# Search for the biaxial strain in the (110) plane at which VAlFe2 (Heusler) reaches a given in-plane stress

For VAlFe2 (Heusler), the biaxial strain in the (110) plane is varied until the in-plane stress comes to −5.8 GPa within 0.5 GPa. Runs use SevenNet with SevenNet-l3i5. The available settings are -2, -1, +1 and +2 %. Runs at other settings are not possible.

A first run at −1 % yields −2.7 GPa. So far the value is too high. Given that more stretching needs more tensile stress, −2 % is run next and produces −5.9 GPa.

With this result inside the tolerance, the search for −5.8 GPa is complete. Interpolated setting for exactly −5.8 GPa: about −1.97 %.